The target is a minimum direct gap of 0.487 eV for Si3Sn (P-4m2), to within 0.008 eV. The setting varied is strain along [110] under uniaxial stress, and each run uses revPBE in the unnamed plane-wave code. The data cover the settings 0, +0.75, +1.5 and +2.25 % and no others.

Starting at 0 % yields 0.549 eV.

Too high a value at the very first setting, which lies at one end of the range, leaves settings on one side only. Of these, +0.75 % is tried next and gives 0.508 eV.

The last step went the right way but not far enough, so the next run goes further, to +2.25 %. It gives 0.427 eV.

Since the results at +0.75 % and +2.25 % lie on either side of the target, +1.5 % is tried next, giving 0.468 eV.

The target of 0.487 eV lies between the results for the neighbouring settings +0.75 % and +1.5 %, but neither result is within the tolerance. The closest is +1.5 %, with 0.468 eV. A straight line between the two results reaches the target at about +1.14 %.